**Screening crystals that contain cadmium for a desired effective electron mass**

Calculations with PBEsol in the unnamed code are made for one candidate after another, to find which of 11 crystals that contain cadmium has an effective electron mass of 0.175 mₑ within 0.008 mₑ. For each candidate, previous calculations provide the band gap, as shown below.

```
candidate           band gap (eV)
Li2CdGeS4 (Pmn2_1)          2.283
Cd5Te4Se (R3m)              0.347
ZnBe2Cd3Se6 (P1)            1.258
Mg2Zn2CdS5 (R3m)            1.708
ZnGaIn3CdO8 (R3m)           1.185
Be3CdSeS3 (R3m)             0.758
ZnCd3Te2SeS (Cm)            0.487
BeCd5Se3S3 (P3m1)           0.588
Cd10Se9S (Cm)               0.501
GaIn3Cd2O8 (R-3m)           1.025
Mg2CdHgTe4 (P3m1)           0.567
```

Previous calculations on crystals that contain cadmium show a tendency for the effective electron mass to be larger when the band gap is larger, and this informs the selection.

Starting with Mg2Zn2CdS5, the result is 0.194 mₑ. As the value is above the target, ZnGaIn3CdO8 is tried next, having a smaller band gap (1.185 eV). It yields 0.175 mₑ. This lies within the tolerance of the target, and the crystal is the one looked for. The search ends after two runs.